The task is to pick out, from 9 point defects in crystals that contain oxygen, a crystal whose change in volume per atom is 5.851 % within 0.300 %. Each candidate is calculated in turn with PET-OMat-S, using UPET 0.3.1.

For reference, these are the distances to the site's neighbours of the candidates, known from earlier calculations:

```json
[
  {"candidate": "HfTiO4", "crystal structure": "P-42_1m", "defect": "Cl-doped, cell of 24 atoms", "mean distance to neighbours (Å)": 2.479},
  {"candidate": "HfTi3O8", "crystal structure": "C222", "defect": "F-doped, cell of 36 atoms", "mean distance to neighbours (Å)": 2.198},
  {"candidate": "TiVO4", "crystal structure": "Cmmm", "defect": "25% Cl", "mean distance to neighbours (Å)": 2.508},
  {"candidate": "WMoO6", "crystal structure": "P4/mmm", "defect": "V-doped, cell of 32 atoms", "mean distance to neighbours (Å)": 1.897},
  {"candidate": "Li2NbMn3O8", "crystal structure": "C2/m", "defect": "Mg-doped, cell of 28 atoms", "mean distance to neighbours (Å)": 2.113},
  {"candidate": "NaCoO2", "crystal structure": "P6_3/mmc", "defect": "Zn-doped, cell of 32 atoms", "mean distance to neighbours (Å)": 2.073},
  {"candidate": "Sr2CuO3", "crystal structure": "Immm", "defect": "10% Y", "mean distance to neighbours (Å)": 2.424},
  {"candidate": "Mg3ZnO4", "crystal structure": "Pm-3m", "defect": "12.5% N", "mean distance to neighbours (Å)": 2.130},
  {"candidate": "Ta3VO10", "crystal structure": "Pm", "defect": "2.5% N", "mean distance to neighbours (Å)": 2.012}
]
```

In earlier results for point defects in crystals that contain oxygen, the ones with a larger distance to the site's neighbours were mostly also the ones with a larger change in volume per atom, and that guided the order of the search.

Starting with Sr2CuO3 with 10% Y, the result was -1.411 %. That is too low, so the next candidate has a larger distance to the site's neighbours: TiVO4 with 25% Cl, with 2.508 Å. It gave 21.948 %. A straight line through the last two results puts the target at a distance to the site's neighbours of about 2.450 Å. Of the candidates left, Cl-doped HfTiO4 comes nearest, at 2.479 Å, and it gave 5.648 %. That matches the target of 5.851 % within the tolerance, so this is the crystal I was looking for. It took three runs to find it.